## Selection from crystals that contain germanium on the basis of volume per atom

For a set of 15 crystals that contain germanium, a candidate with a volume per atom of 18.33 Å³, within 0.70 Å³, was sought. The calculations were performed with SIESTA and PBE+D3, one candidate at a time. The mean atomic mass of each candidate, which is already known, is listed in the following table.

```
candidate,structure,mean atomic mass (u)
ZnCu2GeSe4,I-42m,72.6
BeGeAsP,I2_12_12_1,46.9
Ge3Sn3N8,R3,49.0
Ge3SnO8,P2,38.7
ZnGeAs2,Pna2_1,72.0
Si2GeSnO8,Cmmm,31.3
ZnGeP2,Pna2_1,50.0
Zn2SiGeN4,Pc,35.9
Si2GeSnO8,Pmmm,31.3
SiGe5Sn2,Aem2,78.6
ZnGeN2,Pna2_1,41.5
GeSnSb4Te8,Cm,121.4
GeO2,P3_221,34.9
MgGeN2,R3m,31.2
Si2GeSnO8,Immm,31.3
```

Among crystals that contain germanium, a higher mean atomic mass has been found in earlier results to go mostly with a larger volume per atom, and the selection was guided accordingly. For Si2GeSnO8 (Pmmm), the first candidate, the volume per atom was calculated as 9.66 Å³. A crystal with a higher mean atomic mass was required, since the result was too low. For ZnGeAs2, with 72.0 u, the calculation yielded 23.46 Å³. Fitting a straight line to the last two results pointed to a mean atomic mass of about 56.9 u. Next was ZnGeP2, with 50.0 u, the nearest available. Result: 20.42 Å³. According to a linear estimate, the target corresponded to a mean atomic mass of about 34.9 u. The next candidate was GeO2 (34.9 u), which gave 13.62 Å³. A straight line through the last two results put the target at a mean atomic mass of about 45.4 u. Of the candidates left, BeGeAsP came nearest, at 46.9 u, and gave 18.80 Å³. With this value, the crystal sought was found, and no further candidates were examined.